## Looking through crystals that contain niobium for the right entropy at 298 K

This example shows how to search 14 crystals that contain niobium for an entropy at 298 K of 36.84 J/(K·mol of atoms), to within 0.70 J/(K·mol of atoms), by calculating the entropy at 298 K of one candidate at a time with PET-OMAD-S in UPET.

Before we begin, it helps to look at the mean nearest-neighbour distance of each candidate, known from earlier calculations.

| candidate | structure | mean nearest-neighbour distance (Å) |
|---|---|---|
| NbMo | Cmmm | 2.7556 |
| NbW3 | P4/mmm | 2.7551 |
| TaNb3Ru4Sb4 | P-43m | 2.6500 |
| NbWSi4 | P4/mmm | 2.6233 |
| NbCu3Te4 | P-43m | 2.5924 |
| NbPt2 | Immm | 2.7837 |
| NbMo | CsCl type | 2.7661 |
| TaNbIr6 | Fm-3m | 2.7456 |
| NbCu3Se4 | P-43m | 2.4298 |
| LiNbO3 | R3c | 1.9162 |
| TaNbC2 | R-3m | 2.2165 |
| NbRh | P4/mmm | 2.7696 |
| NbC | NiAs type | 2.2224 |
| Nb2AsC | P6_3/mmc | 2.3248 |

For crystals that contain niobium, earlier results suggest that the entropy at 298 K is mostly higher where the mean nearest-neighbour distance is larger. This is our guide in choosing the next candidate.

Our first calculation is for NbMo (CsCl type), and it gives 30.36 J/(K·mol of atoms). Too low. Following the rule of thumb, we move to a larger mean nearest-neighbour distance and try NbPt2 (2.7837 Å), which gives 36.42 J/(K·mol of atoms). That falls within the tolerance, so the search among the crystals is complete.